# Finding the biaxial strain in the (0001) plane that gives InN (wurtzite) a target elastic constant C44

At which biaxial strain in the (0001) plane does the elastic constant C44 of InN (wurtzite) reach 50.51 GPa, within 0.60 GPa? You answer this with PBEsol calculations in Quantum ESPRESSO. Only the settings -3, -1.5, 0, +1.5 and +3 % are available for runs.

The search begins at 0 %, which gives 48.16 GPa. The result falls short of the target. A second run at +3 % shows the direction and gives 52.40 GPa. A linear estimate from the last two runs points to about +1.7 %. You take the closest setting, +1.5 %, and get 50.75 GPa. The run at +1.5 % gives 50.75 GPa, close enough to 50.51 GPa. You stop here after three runs.